The Debye temperature of AlSiCN (P3m1) as a function of the share of Al replaced by In

The question here is at which share of Al replaced by In the Debye temperature of AlSiCN (P3m1) comes to 621.0 K, to within 20.0 K. Calculations with r2SCAN in VASP are used to find it. We are restricted here to a fixed set of settings, namely 0, 33.3, 66.7 and 100 %.

Our starting point is 33.3 %. There the result is 860.5 K.

We are too high so far, but one point alone does not show the direction. A run at 100 % gives 617.2 K.

This is within the tolerance, so the search ends here.

An interpolation between the runs places 621.0 K exactly at about 99.0 %.